Density of Cr2CdS4 (spinel) as a function of share of Cr replaced by Al

Target: a density of 4.00 g/cm³ (within 0.03 g/cm³) for Cr2CdS4 (spinel). The share of Cr replaced by Al is varied and each setting is calculated with PBE in the unnamed plane-wave code. Calculations are available only at 0, 25, 50, 75 and 100 %.

At 50 %, the starting point, the result is 3.85 g/cm³. Since the result falls short of the target and a single run cannot show the direction, 0 % is tried next. The result is 4.18 g/cm³.

Drawing a straight line through the last two runs puts the target near 27 %. The closest available setting is 25 %, which gives 4.01 g/cm³. This value is close enough to 4.00 g/cm³, so no further runs are needed. Total: three runs.

All runs described above are listed below in the order in which they were made.

| share replaced (%) | density (g/cm³) |
|---|---|
| 50 | 3.85 |
| 0 | 4.18 |
| 25 | 4.01 |